## Finding the biaxial strain in the (100) plane that gives Al3Ga2Sb5 (Imm2) a set band gap

We look for the biaxial strain in the (100) plane that brings the band gap of Al3Ga2Sb5 (Imm2) to 1.036 eV, to within 0.010 eV, with rSCAN calculations run in VASP. The calculations use structures relaxed previously with r2SCAN. No setting other than -2.25, -1.5, -0.75 and 0 % can be run.

Starting point: 0 %, giving 1.100 eV. Since the first run, at an extreme setting, came out too high, the search can only move in one direction. −1.5 % is next and yields 0.959 eV.

A straight line through the last two results points to roughly −0.68 %. We take −0.75 %, the nearest setting available, and get 1.035 eV. That meets the target 1.036 eV within the tolerance. Search complete after three runs.